Pressure and the lattice parameter c of ZnS (wurtzite)

We seek the pressure at which ZnS (wurtzite) has a lattice parameter c of 6.0985 Å, within 0.0070 Å. The answer comes from Stillinger-Weber calculations in LAMMPS. Only the settings 0, 2.5, 5 and 10 GPa are available for runs.

The first run, at 2.5 GPa, gives 6.1872 Å. A value that is too high calls for a change of setting. Since pressure usually shortens the lattice parameters, the change went toward 5 GPa. This gave 6.1490 Å.

Drawing a straight line through the last two results gives about 8.3 GPa. The run at 10 GPa, the nearest setting, yields 6.0946 Å. This meets the target of 6.0985 Å within the tolerance. The search ends after three runs.